Among 11 crystals of space group Imma, we look for a density of 5.4 g/cm³, within 0.3 g/cm³, and run PET-OMat-S in UPET on one candidate at a time.

For every candidate, we know the mean atomic mass in advance, as the table shows.

| candidate | mean atomic mass (u) |
|---|---|
| Cd2SnO4 | 58 |
| FeCo | 57 |
| TiVW | 94 |
| AlGaS3 | 39 |
| SiGeC | 38 |
| ZrVW | 109 |
| KPbP | 92 |
| Si5Sn2 | 54 |
| HfVW | 138 |
| Si4Sn | 46 |
| HfSnS4 | 71 |

Earlier results for crystals of space group Imma show that those with a higher mean atomic mass mostly have a higher density. This guides the choice of candidates. For Si4Sn, the first candidate, we obtain a density of 3.3 g/cm³. Since the value lies below the target, we choose a higher mean atomic mass and calculate HfSnS4 (71 u), which gives 4.9 g/cm³. The result falls short of the target. We therefore pick KPbP, whose mean atomic mass is higher at 92 u, and obtain 5.3 g/cm³. This crystal meets 5.4 g/cm³, and the search concludes.